Matching a target reflectance at 589 nm within crystals that contain tin

Task: among 14 crystals that contain tin, find one with a reflectance at 589 nm of 32 %, within 2 %. Method: r2SCAN. Program: VASP. One candidate per run. For each candidate, earlier calculations provide the band gap. These values are listed below.

```json
[
  {"candidate": "GeSnO3 (cubic perovskite)", "band gap (eV)": 2.08},
  {"candidate": "ZnBeSn2As4 (I-42m)", "band gap (eV)": 0.47},
  {"candidate": "Ag3Sn (Imm2)", "band gap (eV)": 0.00},
  {"candidate": "Cu3Au2Sn (C2)", "band gap (eV)": 0.00},
  {"candidate": "Cu2HgSnSe4 (I-42m)", "band gap (eV)": 0.00},
  {"candidate": "SrSnO3 (I4/mcm)", "band gap (eV)": 2.49},
  {"candidate": "SnSe2 (Pbcn)", "band gap (eV)": 0.00},
  {"candidate": "CdSnP2 (P-4m2)", "band gap (eV)": 0.31},
  {"candidate": "Mg2SiSnAs4 (I-4)", "band gap (eV)": 1.55},
  {"candidate": "AgAuSn8 (C222)", "band gap (eV)": 0.00},
  {"candidate": "Mg2Ag4GeSnSe8 (C2)", "band gap (eV)": 0.84},
  {"candidate": "Ag3Au3Sn2 (Pmm2)", "band gap (eV)": 0.00},
  {"candidate": "Cu4AuSn (C2)", "band gap (eV)": 0.00},
  {"candidate": "TiSnCl6 (Fm-3m)", "band gap (eV)": 1.72}
]
```

Guide for the search: in earlier results for crystals that contain tin, the reflectance at 589 nm is mostly lower where the band gap is larger.

The search starts with ZnBeSn2As4. Result: 41 %. The result is too high. Next is a crystal with a larger band gap: Mg2Ag4GeSnSe8, with 0.84 eV. It gives 30 %. The result is within the tolerance. This crystal is the answer. The search took two runs.